## Search among crystals of space group I4/mmm by maximum zone-centre phonon frequency without LO shift

Which of 10 crystals of space group I4/mmm has a maximum zone-centre phonon frequency without LO shift of 371 cm⁻¹, within 9 cm⁻¹, is determined by calculating the maximum zone-centre phonon frequency without LO shift for one candidate at a time with PBEsol in GPAW 26.7.0.

Earlier calculations give the volume per atom of every candidate, as listed in the following table.

```
candidate	volume per atom (Å³)
Nb2V	16.01
Al3W	14.96
Ag5Au4	16.90
KCu2Se2	20.68
Al2Ru	13.74
HfAu2	18.08
WMo2	15.44
Hf2Cu	18.17
ScCu2	14.60
BaPd2P2	18.46
```

Earlier results for crystals of space group I4/mmm show that those with a larger volume per atom mostly have a lower maximum zone-centre phonon frequency without LO shift. For crystals of space group I4/mmm, this is used to guide the choice.

A value of 162 cm⁻¹ is calculated for the first candidate, Hf2Cu. A smaller volume per atom is sought because the last value is too low. The candidate Al2Ru (13.74 Å³) is taken and gives 451 cm⁻¹. A straight line through the last two results puts the target at a volume per atom of about 14.97 Å³. Of the remaining candidates, Al3W comes nearest (14.96 Å³) and gives 373 cm⁻¹. For Al3W, the 373 cm⁻¹ obtained lies within the tolerance, so Al3W is taken as the answer.